**Screening crystals of space group R3m by mean nearest-neighbour distance**

Among 11 crystals of space group R3m, we look for a crystal whose mean nearest-neighbour distance equals 2.545 Å within 0.030 Å. Each candidate is calculated in turn with PW91 in SIESTA.

Each candidate's mean atomic mass, known in advance, appears in the table below.

| candidate | mean atomic mass (u) |
|---|---|
| BaTiPCl | 63 |
| Cd4HgS5 | 81 |
| Si2Sn2C | 61 |
| ZrSnPb2O6 | 72 |
| SiSn2C5 | 41 |
| ZrCoSi2Ge2 | 59 |
| LiGaO2 | 27 |
| Cd4HgTe5 | 129 |
| AlBP2 | 25 |
| Cd5SeS4 | 77 |
| Cd4HgSe5 | 105 |

Earlier results for crystals of space group R3m show that those with a higher mean atomic mass mostly have a larger mean nearest-neighbour distance, and this trend guides the choice among the candidates. Starting with SiSn2C5, we find a mean nearest-neighbour distance of 1.797 Å. To bring the value up, we select Cd4HgSe5, whose mean atomic mass of 105 u is higher, and obtain 2.688 Å. Since the result is too high, the next candidate has a lower mean atomic mass. For Cd4HgS5 (81 u), we obtain 2.573 Å. This crystal therefore matches the target of 2.545 Å, and the search stops after three runs.